Calculations with VASP, using PBE, are employed to determine the biaxial strain in the (11-20) plane at which the mean nearest-neighbour distance of MgCO3 (R-3c) equals 1.454 Å to within 0.001 Å. Calculations are, however, available only at -1.5, 0, +1.5 and +3 %, so the answer must be drawn from these settings alone.

The calculation at 0 % returns 1.463 Å.

Because stretching a crystal usually moves its atoms apart, a value that is too high indicates which side of the range to explore. The next run, at −1.5 %, yields 1.454 Å. This falls within the tolerance, and the search concludes after two runs.